Among 14 crystals that contain lanthanum, one with a shear modulus of 25 GPa, within 2 GPa, is sought. Each candidate gets its own SevenNet-0 calculation in SevenNet 0.13.0. The candidates, with formation energy as known from earlier calculations:

```
candidate        structure  formation energy (eV/atom)
LaAlO3                R-3c                       -3.34
La4BiSb               I4mm                       -0.83
La6ZnInC2           P4/mmm                       -0.28
KLaTi2O6              Pmm2                       -3.09
LaH2F               P6/mmm                       -1.69
Li3LaAsP              P3m1                       -1.02
LaYSc2O6            Pmn2_1                       -3.57
LaTiAl2O6            P-3m1                       -2.93
LaLuSc2O6            P-3m1                       -3.55
LaS              rock salt                       -2.16
La2TiBiO6               R3                       -2.78
LaGdY10                 Cm                        0.00
LaAl2          cubic Laves                       -0.52
LaMnCuIr2As12          P-1                       -0.43
```

For crystals that contain lanthanum, earlier calculations found a lower shear modulus mostly where the formation energy is higher. The next candidate is picked on that basis. Starting with LaLuSc2O6: 59 GPa. The value lies above the target. A higher formation energy is called for, and LaH2F, at -1.69 eV/atom, gives 22 GPa. Linear estimate from the last two results: a formation energy of about -1.84 eV/atom. Next is LaS (-2.16 eV/atom), the closest left, with 26 GPa. Close enough to 25 GPa, so this crystal is the one looked for.